For H4C5 (P2_1/c), the pressure is varied until the maximum zone-centre phonon frequency without LO shift lies within 1.0 cm⁻¹ of 3205.4 cm⁻¹. The maximum zone-centre phonon frequency without LO shift at each setting is calculated with r2SCAN+D3(BJ) in the unnamed plane-wave code. Runs are available only at 0, 0.5, 1 and 1.5 GPa.

We begin at 0 GPa and obtain 3190.2 cm⁻¹. The starting run, at the edge of the range, returned a value below the target. This leaves settings on a single side. The run with 0.5 GPa follows and yields 3197.8 cm⁻¹.

The last two results, joined by a straight line, point to about 1.00 GPa. We run the nearest available setting, 1 GPa, and obtain 3205.5 cm⁻¹. The value falls inside the tolerance, and the search ends here.